Sought: the strain along [001] under uniaxial stress that brings the volume per atom of Li4AsH (I4_1/a) to 14.95 Å³, within 0.01 Å³. Each run uses AM05 in VASP 6.6.1. Only the settings -2.25, -1.5, -0.75 and 0 % are available for calculation, and no values in between can be run.

The first run, at -1.5 %, gives 14.90 Å³. It is known that stretching a crystal usually gives it more volume. Because the current value is too low, the next run used -0.75 % and obtained 14.95 Å³. This is within the tolerance. The search is complete after two runs.